### What biaxial strain in the (0001) plane gives NaHg2 (P6/mmm) the density we are after

The question was at which biaxial strain in the (0001) plane the density of NaHg2 (P6/mmm) reaches 9.131 g/cm³, to within 0.020 g/cm³. I've tried to answer it with CHGNet 0.3.0 calculations in the chgnet package. We can run at -4.5, -3, -1.5 and 0 %, but not at anything in between or beyond those.

To begin with I did a run at 0 % and got 8.874 g/cm³. So far the value had come out too low. As stretching a crystal usually lowers its density, the sensible next step was -1.5 %, and that run gave 9.031 g/cm³. Drawing a straight line through the last two results gives about -2.5 % for the target. The closest setting I could use was -3 %, and there the result was 9.133 g/cm³. That falls within the tolerance, so no further runs were needed.